We look for an elastic constant C33 of 56.0 GPa, within 2.0 GPa, among 10 crystals that contain cadmium. Each candidate is calculated separately. The method is PBEsol, the program Quantum ESPRESSO. For each candidate, earlier calculations provide the formation energy. The following table collects them.

| candidate | structure | formation energy (eV/atom) |
|---|---|---|
| ZnCd2HgS4 | P-4m2 | -0.5487 |
| Zn2CdHgSe4 | R3m | -0.4896 |
| Cd2TeSe | P-4m2 | -0.4479 |
| ZnCdHgS3 | P3m1 | -0.5126 |
| TiCdN2 | I-42d | -0.7651 |
| ZnCd2HgSe4 | P-4m2 | -0.4774 |
| ZnCd2HgTe4 | P-4m2 | -0.2972 |
| MgCdHgSe3 | P3m1 | -0.6464 |
| ZnCd2Te2Se | P3m1 | -0.4212 |
| CdHgSeS | P3m1 | -0.3689 |

Among crystals that contain cadmium, a higher formation energy mostly goes with a lower elastic constant C33. Earlier results show this. It guides our choice.

We begin with CdHgSeS and obtain 87.7 GPa.

This lies above the target. So we move to a higher formation energy. ZnCd2HgTe4 has -0.2972 eV/atom and gives 57.2 GPa.

The result is close enough to 56.0 GPa, and the search stops here.